The question is at which pressure the volume per atom of CoNi2RuSi8 (R-3m) reaches 13.065 Å³, to within 0.040 Å³. Calculations with VASP at the r2SCAN level are used to answer it. Calculations are, however, available only at 0, 3, 6, 9 and 12 GPa, so the answer must be drawn from these settings alone.

The calculation at 0 GPa returns 13.250 Å³. Because pressure lowers the volume per atom, a value that is too high indicates which side of the range to explore. The next run, at 6 GPa, yields 12.852 Å³. Drawing a straight line through the two most recent results, one expects the target at roughly 2.8 GPa. At 3 GPa, the nearest available setting, the value is 13.042 Å³. The target of 13.065 Å³ is thereby met to within the tolerance, and the search stops here.

The calculations just described are summarised, run by run and in the order performed, in the following table.

```
pressure (GPa)  volume per atom (Å³)
0                             13.250
6                             12.852
3                             13.042
```